### Identification of a crystal with a specified ionisation energy among films that contain germanium

The aim is to identify which of 14 films that contain germanium has an ionisation energy of 5.033 eV within 0.070 eV. Candidates are calculated one after another with PBEsol in GPAW.

The mean nearest-neighbour distance of each candidate, known from earlier calculations, is listed below.

```
candidate         crystal structure                   film  mean nearest-neighbour distance (Å)
Si2Ge2SnC(11-20)               P3m1                  3.8 Å                               2.1294
Ge2N2O(010)                  Cmc2_1                  8.7 Å                               1.7870
Ge2SeS(010)                      Cm                  7.7 Å                               2.4830
SnGeSiC(11-20)                  R3m                  3.7 Å                               2.0083
Sc2GeTe4(100)                 I-4m2                  5.9 Å                               2.7563
GeSnN2(010)                    Ima2                  3.8 Å                               1.8813
SiGeO4(010)                  P2_1/c                  8.7 Å                               1.7740
Ge3Sn3S4O8(001)                   –  8 Å, S at the surface                               1.9948
MgGeAsP(11-20)                  R3m                  8.0 Å                               2.3870
GePbSeS(100)                 Pmn2_1                  4.0 Å                               2.6399
Ge5Te2Se2S(010)                  Cm                  8.0 Å                               2.5950
Cu2GeSe3(010)                    Cc                 11.8 Å                               2.3674
ZrPtGe(110)            half-Heusler                  4.3 Å                               2.5487
MgGeO3(100)                    C2/m                  5.3 Å                               1.8680
```

Candidates are selected using a trend found in earlier results for films that contain germanium: those with a larger mean nearest-neighbour distance mostly have a lower ionisation energy.

For Cu2GeSe3(010), the first candidate, the calculated ionisation energy is 4.929 eV.

This result is below the target, so a crystal with a smaller mean nearest-neighbour distance is taken next: SnGeSiC(11-20), whose mean nearest-neighbour distance is 2.0083 Å. It gives 4.950 eV.

A smaller mean nearest-neighbour distance is sought in the next candidate because the last result lies below the target. This leads to GeSnN2(010), with 1.8813 Å, which gives 5.011 eV.

This is within the tolerance around the target of 5.033 eV, so this crystal is the one sought. The search is ended after three runs.